In this example we want to find the pressure at which the effective electron mass of CSO (R3m) comes to 1.57 mₑ, within 0.02 mₑ. We answer this with calculations using r2SCAN-L in VASP 6.6.1. For these calculations we started from crystal structures that had been relaxed with HSE06+D3. Only 0, 1.5, 3 and 4.5 GPa are available as settings for the runs, and any answer must be chosen from among them.

The first run is made at 4.5 GPa and gives a value of 1.49 mₑ.
Since the first run sat at the edge of the available settings and its value was too low, all remaining candidates lie on one side. Of these, 3 GPa comes next, and it gives 1.56 mₑ.
The result lies within the tolerance, which means the search is finished. Reaching 1.57 mₑ took two runs.